### Selecting among crystals of space group Pmm2 by mean nearest-neighbour distance

To find which of 9 crystals of space group Pmm2 has a mean nearest-neighbour distance of 1.824 Å within 0.030 Å, candidates are calculated singly with LDA in CP2K.

The candidates and their known mean atomic masses are:

| candidate | mean atomic mass (u) |
|---|---|
| Cr2BiIBr2 | 100 |
| MgZnPI | 62 |
| Al2GaInP4 | 45 |
| Al4AsP3 | 34 |
| B7SbN8 | 19 |
| AlCu3Ag4 | 81 |
| Mg4Te2SeS | 58 |
| Al4As2PN | 38 |
| AlGaP2N4 | 27 |

Among crystals of space group Pmm2, a higher mean atomic mass has mostly gone with a larger mean nearest-neighbour distance in earlier results. The search uses this to pick the next candidate.

1. The first candidate is Al4AsP3, with a mean nearest-neighbour distance of 2.361 Å.
2. With the value too high, the next candidate is B7SbN8, with a lower mean atomic mass (19 u). It yields 1.500 Å.
3. By a straight line through the two latest results, the target lies near a mean atomic mass of 25 u. The nearest remaining candidate is AlGaP2N4, with 27 u, which gives 1.820 Å.

This is the crystal that was looked for, and the search ends.